Among 8 crystals of space group R-3m that contain indium, the task is to identify a crystal whose Fermi velocity equals 9.0 ×10⁵ m/s within 0.3 ×10⁵ m/s. Each candidate in turn is calculated with PBEsol in VASP.

Earlier calculations provide the mean nearest-neighbour distance of each candidate, and the table below summarises them.

| candidate | mean nearest-neighbour distance (Å) |
|---|---|
| MgIn | 3.07 |
| LiIn | 3.01 |
| InCo | 2.64 |
| InAuN2 | 2.31 |
| In2TeSe | 2.96 |
| In2CS | 2.48 |
| InAg2 | 2.87 |
| BaInAg2 | 2.93 |

The choice was guided by a trend seen in earlier results for crystals of space group R-3m that contain indium, namely that a larger mean nearest-neighbour distance mostly comes with a higher Fermi velocity.

The first calculation is made for InCo and gives 3.3 ×10⁵ m/s.

Since the result lies below the target, the next candidate should have a larger mean nearest-neighbour distance. This is MgIn, with 3.07 Å, and its calculation gives 12.0 ×10⁵ m/s.

The last two results define a straight line that reaches the target at a mean nearest-neighbour distance of about 2.92 Å. Of the candidates not yet calculated, BaInAg2 (2.93 Å) is closest, and its result is 5.1 ×10⁵ m/s.

By a linear estimate from the last two runs, the target lies at a mean nearest-neighbour distance of about 3.01 Å. The calculation for the nearest remaining candidate, LiIn with 3.01 Å, gives 9.1 ×10⁵ m/s.

With this result the search is complete: this crystal is the one that was looked for, and it took four runs to find it.